At which pressure does the minimum direct gap of Al3GaO6 (R3) come to 5.29 eV, within 0.03 eV? This is found out here by a series of calculations with PBEsol, carried out in VASP. Runs are restricted to a fixed set of settings, namely 0, 4, 8 and 12 GPa.

A value of 4.86 eV is found in the first run, which is made at 0 GPa. The search was started at an extreme setting, and the result came out too low. Only one direction is left open. With 4 GPa, the next run yields 5.04 eV.

A linear estimate from the last two runs puts the target at about 9.6 GPa. Since the nearest setting that can be used is 8 GPa, the next run is made there. It gives 5.20 eV. The next setting is found with a straight line through the last two runs, which meets the target at about 10.2 GPa. At 12 GPa, the nearest setting available, a value of 5.35 eV is obtained. The target of 5.29 eV lies between the results for the neighbouring settings 8 GPa and 12 GPa, but neither result is within the tolerance. No setting meets the target. The closest is 12 GPa, with 5.35 eV. A straight line between the two results reaches the target at about 10.4 GPa.